The search covers 12 crystals of space group Fm-3m, looking for one with a density of 15.0 g/cm³, within 0.5 g/cm³. Each candidate is calculated separately with r2SCAN in GPAW 26.7.0.

The following table lists the known mean atomic mass of each candidate.

```
candidate  mean atomic mass (u)
Ba2ScNbO6                 50.85
InSn3                    117.74
Cs3BiBr6                 108.71
Li3Sb                     35.65
Au3Sn                    177.41
Na2LiScF6                 21.19
Rb2NbVO6                  41.08
HfTiIr6                  172.46
Rb2TaNbO6                 54.08
Rb2WCl6                   63.05
NbAg3                    104.13
K2NiF6                    27.88
```

The search is guided by earlier results for crystals of space group Fm-3m, in which a higher mean atomic mass usually came with a higher density. For Cs3BiBr6, the first candidate, the result is 3.7 g/cm³. Since the result is too low, the search turns to Au3Sn, whose mean atomic mass is higher at 177.41 u. Its result is 15.1 g/cm³. This is the crystal the search was looking for, found after two runs.